The question is which strain along a shortest lattice vector under uniaxial stress brings the mean nearest-neighbour distance of CrCoS2Br2 (single layer) to 2.3135 Å, within 0.0004 Å. Calculations with PBEsol in VASP answer it. The available settings are limited to -2, -1, 0, +1 and +2 %.

First run, at 0 %: 2.3120 Å. The result so far is too low, and stretching a crystal usually moves its atoms apart. This points to +1 %, which gives 2.3136 Å. This is within tolerance. The search ends. Interpolation between runs puts exactly 2.3135 Å at about +0.94 %.